I wanted to know at which biaxial strain in the (110) plane the density of SiC (zinc blende) reaches 3.21 g/cm³, within 0.01 g/cm³. I answered this with calculations using MEAM in LAMMPS. My runs can be set up at 0, +1, +2 and +3 % and nowhere else.

My first run was at +3 %, and the result is 3.09 g/cm³. So far the value is too low. Since stretching a crystal usually lowers its density, I moved to +2 %, which gives 3.13 g/cm³.

A straight line through the last two runs reaches the target at about 0.0 %. The nearest setting available is 0 %, which gives 3.21 g/cm³. This is within the tolerance, so I ended the search here.